### Pressure as a control on the minimum direct gap of BaTiO3 (P4mm)

Using r2SCAN in the unnamed plane-wave code, the pressure is varied until the minimum direct gap of BaTiO3 (P4mm) lies within 0.01 eV of 2.65 eV. Only the settings -2, -1, 0, 1.8 and 9 GPa were available for the runs.

At 0 GPa, the first run yields 2.70 eV.
A second run at −1 GPa is needed, because the value is too high and one point alone does not show the direction. It gives 2.73 eV.
According to a straight line through the two latest runs, the target should be met near 1.7 GPa. The nearest setting, 1.8 GPa, gives 2.65 eV.
This is within the tolerance, and the search ends after three runs.

For reference, each run described above appears in the following table, in order of execution.

```
pressure (GPa),minimum direct gap (eV)
0,2.70
-1,2.73
1.8,2.65
```